Here we search 10 crystals of three elements for a mean nearest-neighbour distance of 2.89 Å. The tolerance is 0.03 Å. We calculate one candidate after the other with r2SCAN in GPAW. For each candidate we already know the mean atomic mass. The table lists it.

```
candidate     structure  mean atomic mass (u)
GaAlAs2           P-4m2                    62
Sr2SeS           P4/mmm                    72
Ga5Sb4As             Cm                    91
InCuPt     half-Heusler                   124
ZnHgS2           P6_3mc                    83
Ga2InP3            P3m1                    58
Ti2NbN3            Immm                    38
Al8CuAg3           C222                    50
Pb2SeS            P-4m2                   131
NaPbSb           P4/nmm                   117
```

To choose, we use what earlier results show for crystals of three elements. Those with a higher mean atomic mass mostly have a larger mean nearest-neighbour distance as well. First up is ZnHgS2, with a mean nearest-neighbour distance of 2.39 Å. That is too low. So next we pick a crystal with a higher mean atomic mass: Pb2SeS, at 131 u. It gives 2.88 Å. This is the crystal we were looking for.